# Finding a chosen effective electron mass among crystals of space group P3m1 that contain sulfur

The target is an effective electron mass of 0.132 mₑ, within 0.004 mₑ. There are 9 crystals of space group P3m1 that contain sulfur to choose from. Candidates are calculated one by one, using PBE in ABINIT. The table below shows the minimum direct gap for each candidate. These values come from earlier calculations.

| candidate | minimum direct gap (eV) |
|---|---|
| MgZn5Cd2S8 | 1.6 |
| CdPbS2 | 1.9 |
| Zn2SeS | 1.4 |
| ZnHgS2 | 0.4 |
| Zn6Se5S | 1.2 |
| MgZn2TeS2 | 0.5 |
| BeCdSeS | 1.0 |
| MgZn2SeS2 | 1.6 |
| Mg3Se2S | 2.6 |

Earlier results cover crystals of space group P3m1 that contain sulfur. In them, the effective electron mass is mostly larger where the minimum direct gap is larger. This helps decide which candidate to try.

The first candidate is MgZn2SeS2. Its effective electron mass comes out at 0.162 mₑ. The value is too high. The next crystal, Zn2SeS, has a smaller minimum direct gap: 1.4 eV. It gives 0.129 mₑ. This meets the target. The crystal is Zn2SeS, with 0.129 mₑ.